The density of CaGa2As2 (R-3m) should come to 4.864 g/cm³, give or take 0.005 g/cm³. We vary the strain along [11-20] under uniaxial stress and compute the density with PET-OMAD-S in UPET 0.3.1. Calculations exist for -2, -1, 0, +1 and +2 % and for no other settings.

We start at 0 %. The result is 4.838 g/cm³. The value so far is too low. Since stretching a crystal usually lowers its density, the next setting is −2 %. It gives 4.891 g/cm³. A straight line through the last two points gives about −1.0 %. The nearest available setting is −1 %. It yields 4.864 g/cm³. The value is close enough. The search ends after three runs.